Screening crystals that contain gallium for a wanted Young's modulus

Out of 8 crystals that contain gallium, which one has a Young's modulus of 50 GPa, to within 10 GPa? I calculated the candidates one by one with PET-OMat-S in UPET. Earlier calculations give the formation energy for every candidate, listed below.

```
candidate      structure  formation energy (eV/atom)
Ti4GaBiC2          P-6m2                      −0.643
Ga2CuPt           P4/mmm                      −0.286
Ga4Au               Ccce                      −0.112
Sc7GaN8             R-3m                      −1.721
Y2ScGaN4           P-42m                      −1.202
Al3GaIn4As4P4         P1                      −0.353
ScAl4Ga3N8          R-3m                      −0.854
Al2GaB3N6             Cm                      −0.817
```

Among crystals that contain gallium, the earlier results show a trend: a higher formation energy mostly comes with a lower Young's modulus. This tells us where to look. Starting with Ti4GaBiC2, the calculated Young's modulus is 181 GPa. The value is above the target. A crystal with a higher formation energy is needed, so I took Ga4Au (formation energy of −0.112 eV/atom), and it gives 37 GPa. From a straight line through the two most recent results, the target should sit at a formation energy of about −0.160 eV/atom. The best match left is Ga2CuPt at −0.286 eV/atom, giving 51 GPa. That is within tolerance, so this crystal is the answer to the search.